We search for the biaxial strain in the (001) plane that brings the in-plane stress of FeNi (P4/mmm) to −3.20 GPa, with a tolerance of 0.30 GPa. Each run uses PBEsol in VASP. Only the settings -1, -0.5, +0.5 and +1 % are available for runs.

At +0.5 %, the first calculation yields 1.46 GPa.

It is known that more stretching needs more tensile stress. The value so far is too high, so the next run uses −1 %, with a result of −3.05 GPa.

This falls within the tolerance. The search is complete after two runs.